# Exercise: setting the density of Ta2Co3Mo3 (Amm2) by changing the pressure

Using PET-OMAD-S in UPET, we search for the pressure at which the density of Ta2Co3Mo3 (Amm2) equals 12.29 g/cm³ within 0.03 g/cm³. In this exercise, calculations are limited to 0, 3, 6 and 9 GPa.

The calculation at 0 GPa comes out at 12.22 g/cm³.

So far the value is too low. Since pressure raises the density, the next run uses 3 GPa, which gives 12.38 g/cm³.

Between 0 GPa and 3 GPa there is no other setting to try, and the target of 12.29 g/cm³ falls between their results. Neither result is within the tolerance. We report 0 GPa as the closest, with 12.22 g/cm³, and note that a straight line between the two results crosses 12.29 g/cm³ at about 1.3 GPa.